The task is to find which of 15 crystals of space group R3m has a maximum zone-centre phonon frequency without LO shift of 292.13 cm⁻¹, to within 20.00 cm⁻¹. We work through the candidates one by one. The calculations use SevenNet-0 in SevenNet 0.13.0.

Earlier calculations give the volume per atom for each candidate. They are listed in the table below.

\begin{tabular}{lr}
\hline
candidate & volume per atom (Å³) \\
\hline
ScGaHgO4 & 13.01 \\
CuPSe2 & 22.80 \\
LiMg2Co3O8 & 9.97 \\
BaPbO3 & 16.56 \\
Sc2AlGa2N5 & 10.09 \\
BaSnO2 & 21.89 \\
Ti2TaCo8W & 12.33 \\
Ti4CrFe2Ir & 13.71 \\
GaAlAs2 & 23.64 \\
Al2Ga5As6P & 23.24 \\
AlInSbAs & 29.40 \\
MnInAsSe & 27.93 \\
HfVWC2 & 12.24 \\
SiPbC2 & 14.46 \\
In7Ni4Sb & 20.03 \\
\hline
\end{tabular}

Earlier results for crystals of space group R3m show a trend. Those with a larger volume per atom mostly have a lower maximum zone-centre phonon frequency without LO shift. I used this to choose the next candidate. The search begins with SiPbC2. Its maximum zone-centre phonon frequency without LO shift is 694.02 cm⁻¹. The result is above the target. The next candidate should have a larger volume per atom. We choose AlInSbAs, at 29.40 Å³. It gives 299.95 cm⁻¹. The target is met by AlInSbAs, at 299.95 cm⁻¹. In total we made two runs.